**Exercise: choosing from crystals that contain boron by minimum direct gap**

The target was a minimum direct gap of 1.88 eV, with a tolerance of 0.08 eV, and the candidates were 8 crystals that contain boron. Each run used PBE in VASP 6.6.1 and covered a single candidate. Before the search, we gathered the mean nearest-neighbour distance of each candidate from earlier calculations:

| candidate | mean nearest-neighbour distance (Å) |
|---|---|
| ScAl2BAs4 (P3m1) | 2.355 |
| AlInBN3 (Cm) | 1.722 |
| LaCr2BO6 (R32) | 1.758 |
| CaLi4B2O6 (Pnnm) | 1.643 |
| AgBO2 (I-42d) | 1.741 |
| B2SbAs (P-4m2) | 2.160 |
| B4PN3 (P-43m) | 1.670 |
| BP (wurtzite) | 1.963 |

The choice was guided by earlier results for crystals that contain boron: among them, a larger mean nearest-neighbour distance mostly came with a smaller minimum direct gap.

The search started with CaLi4B2O6. Its minimum direct gap was 4.81 eV. The last value exceeded the target, so B2SbAs, with its larger mean nearest-neighbour distance of 2.160 Å, was calculated next, giving 0.91 eV. The linear estimate from the last two runs was a mean nearest-neighbour distance of about 2.031 Å. Among the crystals left, BP, at 1.963 Å, was nearest, and its calculation gave 2.74 eV. After three runs, the search was stopped. The results gathered and the guiding rule placed the mean nearest-neighbour distance of the wanted crystal between 1.963 Å and 2.160 Å, but no remaining candidate had a value there. Of the crystals computed, BP came closest, with 2.74 eV.